## Tuning the pressure to reach a chosen density in AlIr (CsCl type)

Take AlIr (CsCl type). We change its pressure until the density is 14.02 g/cm³, within 0.02 g/cm³. The calculations are LDA, done in SIESTA. The catch is that runs exist for 0, 1.5, 3 and 6 GPa and for nothing in between.

The search begins at 6 GPa, which gives 14.17 g/cm³.

The value came out too high. What we know is that pressure raises the density. So 3 GPa is the sensible next step. It gives 14.02 g/cm³. This meets the target 14.02 g/cm³ within the tolerance. No more runs are needed.